# Biaxial strain in the (0001) plane needed for SiGe (P6_3mc) to reach a target mean nearest-neighbour distance

At which biaxial strain in the (0001) plane does the mean nearest-neighbour distance of SiGe (P6_3mc) come to 2.356 Å, within 0.003 Å? PET-OMat-S calculations in UPET 0.3.1 were used to find out. No runs could be made outside the settings -4.5, -3, -1.5 and 0 %.

The search started at 0 %, which gave 2.416 Å.

The last result was too high. The next setting, -1.5 %, was chosen on the side indicated by the fact that stretching a crystal usually moves its atoms apart. It gave 2.399 Å.

The last two runs, joined by a straight line, indicated about -5.3 %. At -4.5 %, the closest available, the result was 2.355 Å.

This was within the tolerance, and the search ended after three runs.

The runs described above are listed below in the order in which they were carried out.

| strain (%) | mean nearest-neighbour distance (Å) |
|---|---|
| 0 | 2.416 |
| -1.5 | 2.399 |
| -4.5 | 2.355 |